Which of 13 crystals that contain potassium has a bulk modulus of 115.8 GPa, within 4.0 GPa? We calculate the bulk modulus for one candidate at a time with PET-OMat-S in UPET. For each candidate, earlier calculations supply the mean nearest-neighbour distance, shown in the table that follows.

| candidate | mean nearest-neighbour distance (Å) |
|---|---|
| KNaSi7 (P3m1) | 2.649 |
| KSbN2O8 (R-3) | 1.557 |
| KNaCr2F8 (Immm) | 2.022 |
| KGdIr2Se6 (P4/mmm) | 2.658 |
| K8SeS3 (Pm-3m) | 3.255 |
| K2TaBiO6 (P4/mmm) | 2.206 |
| KEuNi2As2 (P-3m1) | 2.659 |
| K4MgAsP (R3m) | 2.966 |
| K6NbSbSe8 (R3) | 2.802 |
| KOs2S6 (Fd-3m) | 2.478 |
| KGdCr2O6 (P4/mmm) | 2.064 |
| KGeI3 (cubic perovskite) | 3.225 |
| K3NaHg8 (P3m1) | 3.330 |

The choice follows a trend in earlier results for crystals that contain potassium: where the mean nearest-neighbour distance is larger, the bulk modulus is mostly lower. First, we calculate KGeI3 and obtain 21.3 GPa. This is too low, so the next candidate has a smaller mean nearest-neighbour distance: KGdCr2O6, at 2.064 Å. It gives 155.5 GPa. Joining the last two results by a straight line gives a mean nearest-neighbour distance of roughly 2.407 Å. We take KOs2S6 (2.478 Å), the nearest candidate left, and obtain 53.4 GPa. A straight line through the last two results puts the target at a mean nearest-neighbour distance of about 2.225 Å. Of the remaining candidates, K2TaBiO6 comes nearest (2.206 Å) and gives 115.8 GPa. This crystal matches the target of 115.8 GPa, so no further candidate is needed.